**A crystal with a set formation energy, sought among crystals of four elements**

The 13 candidates are crystals of four elements, and the aim is a formation energy of −0.7167 eV/atom within 0.0700 eV/atom. Calculations use PBEsol in SIESTA, one candidate per run.

Earlier calculations give the following values of mean nearest-neighbour distance for the candidates.

| candidate | structure | mean nearest-neighbour distance (Å) |
|---|---|---|
| InCuSnO4 | Pmc2_1 | 2.1278 |
| Y2ScGaN4 | C2/m | 2.2367 |
| GaAgSO | R3m | 2.3152 |
| Li2Fe2AsP | P4mm | 2.3621 |
| ZnCdGeO4 | Pmma | 1.9604 |
| Mg2Cd2HgTe5 | R3m | 2.7930 |
| InAu2SnSb | P3m1 | 2.8168 |
| CoCu2Ag3Sn2 | R3m | 2.7084 |
| NbCd2SbAs4 | Pmm2 | 2.5492 |
| Pb4Bi2PN | Amm2 | 2.8007 |
| Ta3Nb3S4O4 | Pm | 2.2268 |
| Ba2MnHgO4 | P4/mmm | 2.2155 |
| MgIn2SnN4 | Pm | 2.0989 |

The choice was guided by earlier results for crystals of four elements: where the mean nearest-neighbour distance is larger, the formation energy is mostly higher as well. A first calculation, for Ta3Nb3S4O4, gives −1.5837 eV/atom. Too low. Next comes NbCd2SbAs4, whose mean nearest-neighbour distance is larger (2.5492 Å). Result: 0.1259 eV/atom. A straight line through the last two results puts the target at a mean nearest-neighbour distance of about 2.3903 Å. Of those left, Li2Fe2AsP comes nearest (2.3621 Å) and gives −0.5417 eV/atom. The last two results, joined by a straight line, point to a mean nearest-neighbour distance of about 2.3131 Å. Nearest among those left is GaAgSO (2.3152 Å), which gives −0.7584 eV/atom. This crystal matches the target, so the search is stopped. Total: four runs.